A step-by-step screen of crystals of space group P4/mmm for a wanted volume per atom

Our question is which of 9 crystals of space group P4/mmm has a volume per atom of 27.04 Å³, allowing a tolerance of 0.70 Å³. We calculate the volume per atom with PBEsol in VASP, one candidate after another.

Before calculating anything, we collect the known mean atomic mass of every candidate in a table.

```
candidate  mean atomic mass (u)
Ba2TiNbO6                  51.1
TiNbAl5Mo                  46.5
TiVC2                      30.7
Mn3Al5Ag2                  51.5
Co3BN3                     32.8
LaSn2Pb                   145.9
InTlAs2                   117.3
TeSe                      103.3
Hf2SnPbO6                  77.9
```

Earlier work on crystals of space group P4/mmm shows a trend that helps here, since a higher mean atomic mass tends to come with a larger volume per atom. Following this trend, we can pick the next candidate more sensibly. A first calculation for TiVC2 gives 9.28 Å³. Since the result is too low, the next candidate should have a higher mean atomic mass. InTlAs2, at 117.3 u, gives 24.23 Å³. Estimate by straight line: mean atomic mass ≈ 133.6 u. Next LaSn2Pb (145.9 u): 27.38 Å³. With this result we have found the crystal we were after, and no further calculations are needed. In total, the search for 27.04 Å³ took three runs.